### Matching a target band gap within a set of films that contain gallium

Our question is which of 11 films that contain gallium has a band gap of 1.6 eV, allowing a tolerance of 0.1 eV. We calculate the band gap with r2SCAN in the unnamed code, one candidate after another. The table below lists the mean nearest-neighbour distance of all candidates, taken from calculations done earlier.

| candidate | crystal structure | film | mean nearest-neighbour distance (Å) |
|---|---|---|---|
| Lu2AlGaB8(010) | Amm2 | 4.6 Å | 1.95 |
| AlGa4InN6(010) | Cm | 4.9 Å | 1.87 |
| GaPt(001) | P2_13 | 9.9 Å | 2.55 |
| AlGaIn2P4(010) | Cm | 8.1 Å | 2.39 |
| GaAlN2(11-20) | R3m | 6.3 Å | 1.84 |
| AlGaAsN(11-20) | P3m1 | 8.8 Å | 2.02 |
| GaInSbN(11-20) | R3m | 7.7 Å | 2.14 |
| AlGa2As3(100) | Imm2 | 8.0 Å | 2.43 |
| CaGaPt(010) | Pnma | 4.4 Å | 2.57 |
| GaIn(110) | CsCl type | 15.0 Å | 3.00 |
| GaIn2P3(11-20) | P3m1 | 10.1 Å | 2.44 |

To choose among the candidates, we rely on earlier results for films that contain gallium. In those, a larger mean nearest-neighbour distance has mostly been accompanied by a smaller band gap.

A first calculation for CaGaPt(010) gives 0.0 eV. To bring the value up toward the target, we pick a crystal with a smaller mean nearest-neighbour distance, namely Lu2AlGaB8(010) with 1.95 Å. It yields 0.0 eV. That falls short of the target, so we move to a smaller mean nearest-neighbour distance and calculate GaAlN2(11-20) (1.84 Å). The result is 2.4 eV. Estimate by straight line: mean nearest-neighbour distance ≈ 1.88 Å. Next AlGa4InN6(010) (1.87 Å): 1.6 eV. With this result we have found the crystal we were after, and no further calculations are needed. In total, the search for 1.6 eV took four runs.